# Setting the volume per atom of CdSe (wurtzite) by adjusting the biaxial strain in the (0001) plane

Problem: find the biaxial strain in the (0001) plane for which the volume per atom of CdSe (wurtzite) is 27.63 Å³, within 0.07 Å³. Method: calculations with PBE+D3(BJ), carried out in GPAW. The available settings are -2.4, -1.2, 0, +1.2 and +2.4 %, and no other values can be run.

We start at 0 %. The result is 28.41 Å³. It is known that stretching a crystal usually gives it more volume. Since the value so far is too high, this points the search toward -2.4 %, and that setting gives 27.66 Å³. This is within the tolerance of the target, so the search ends here.